At which biaxial strain in the (10-10) plane does the mean nearest-neighbour distance of ScInS2 (P6_3/mmc) reach 2.7018 Å, within 0.0008 Å? To answer this, calculations with r2SCAN+rVV10+SOC in the unnamed code are run at several settings. A run is possible at each of -1, -0.5, 0, +0.5 and +1 %, and these are the only settings we can use.

A first calculation at −0.5 % returns 2.7099 Å.

The result up to this point is too high. It is known that stretching a crystal usually moves its atoms apart, so the setting has to be shifted accordingly, and with −1 % the calculation gives 2.7021 Å. After two runs, the setting −1 % gives 2.7021 Å, which satisfies the target of 2.7018 Å.